Setting the biaxial strain in the (0001) plane so that GaIn3Se3S (P3m1) has the required band gap

Task: determine the biaxial strain in the (0001) plane for which the band gap of GaIn3Se3S (P3m1) equals 1.4 eV to within 0.1 eV, using HSEsol calculations in VASP. Structural relaxation had been carried out beforehand with PBE+D3(BJ). Only -3, -1.5, 0 and +1.5 % may be used as settings for the runs.

A first calculation at 0 % yields 1.1 eV. Too low, but the direction cannot be judged from one point. A second run at +1.5 % gives 0.8 eV. Linearly, the target would lie at about −1.5 %. The closest setting available is −1.5 %. It gives 1.4 eV. Result: −1.5 % gives 1.4 eV, which meets the target. Three runs were needed in all.